**Searching among crystals that contain hafnium for a target maximum zone-centre phonon frequency without LO shift**

The aim here is to identify, among 11 crystals that contain hafnium, a crystal whose maximum zone-centre phonon frequency without LO shift equals 652 cm⁻¹ within 10 cm⁻¹. Candidates are calculated one after another with PET-MAD-S 1.6 in UPET. Earlier calculations provide the volume per atom for every candidate, as given in the following table.

```
candidate     structure  volume per atom (Å³)
Hf2Ti6CN3          C2/m                  13.2
Hf2Si3Ge5         I-4m2                  24.2
Hf3TaSi3Ge           Pm                  16.7
Hf2TiC2N           P3m1                  11.5
HfTa2C3           P-3m1                  11.5
HfV2        cubic Laves                  16.3
Hf2Si3Ge5           R3m                  23.9
Hf2Si3Ge4C          R3m                  17.8
HfCuN2             P3m1                  11.5
Zr4HfC2N3            Cm                  12.4
HfPb3F10           Pmmm                  13.9
```

Previous results for crystals that contain hafnium indicate that the maximum zone-centre phonon frequency without LO shift is mostly lower where the volume per atom is larger. This relation informs the selection. The first calculation, for HfCuN2, gives a maximum zone-centre phonon frequency without LO shift of 706 cm⁻¹. Being too high, this value points to a crystal with a larger volume per atom. Hf2Ti6CN3, with 13.2 Å³, is calculated next and gives 647 cm⁻¹. The result matches the target of 652 cm⁻¹, so this crystal is the one sought.